**Finding the pressure that gives ZrGeO4 (Cmmm) a chosen density**

The pressure is adjusted until the density of ZrGeO4 (Cmmm) lies within 0.01 g/cm³ of 5.64 g/cm³. Each run uses PBEsol as implemented in CP2K. Each calculation must use one of the settings 0, 1.5, 3, 4.5 and 6 GPa. Settings outside this list are not available.

The search begins at 1.5 GPa, which gives 5.60 g/cm³. The value obtained so far was too low. It is known that pressure raises the density. The next run therefore used 3 GPa, on the side this points to. It gave 5.64 g/cm³. This value is within the tolerance. The search ends after two runs.